We look for the share of Nb replaced by Ta at which LiNbO3 (R3c) has a band gap of 4.53 eV, within 0.04 eV, and run mBJ calculations in VASP 6.6.1 to find it. Before these calculations, we relax all crystal structures with r2SCAN. For this question, the data set offers runs at 0, 50, 75 and 100 % and nowhere else.

The search begins at 100 %, which gives 5.11 eV. A value that is too high at the outermost setting leaves only one direction open. The search therefore tries 50 % next and obtains 4.43 eV. The target lies between the results at 50 % and 100 %, so the next run goes to 75 %, between them. It gives 4.56 eV. The result is close enough to the target, and no further run is needed.

This table collects the runs described so far and keeps their order of execution.

| share replaced (%) | band gap (eV) |
|---|---|
| 100 | 5.11 |
| 50 | 4.43 |
| 75 | 4.56 |